**Finding the pressure that gives CoMo2 (fluorite) the wanted mean nearest-neighbour distance**

Let's find, for CoMo2 (fluorite), the pressure at which the mean nearest-neighbour distance is 2.463 Å, allowing 0.002 Å either way. The calculations are done with PBE in GPAW 26.7.0. Before guessing, remember that the setting can only be 0, 2.5, 5 and 10 GPa, because those are the runs we are able to do.

First we try 0 GPa, which gives 2.484 Å. Here is the reasoning. The value is too high, and pressure usually brings the atoms closer together. Following that, we pick 5 GPa and get 2.464 Å. Close enough to 2.463 Å, and the search ends after two runs.